Using the share of Sn replaced by Ge to bring the density of states near the Fermi level of Si6Sn5C (Cm) to a wanted value

Using GPAW 26.7.0 and PBEsol, we search for the share of Sn replaced by Ge at which Si6Sn5C (Cm) reaches a density of states near the Fermi level of 0.39 states/eV per atom within 0.01 states/eV per atom. The crystal structures used here had previously been relaxed with PBE. Calculations are available only at the following settings: 0, 40, 60, 80 and 100 %.

Starting at 40 %, the calculation yields 0.35 states/eV per atom. So far the value is below the target. A second point at 60 % gives 0.19 states/eV per atom. That step went the wrong way, so the next run is at 0 %, on the other side. It gives 0.39 states/eV per atom. Since this result is within the tolerance of the target, no further run is needed.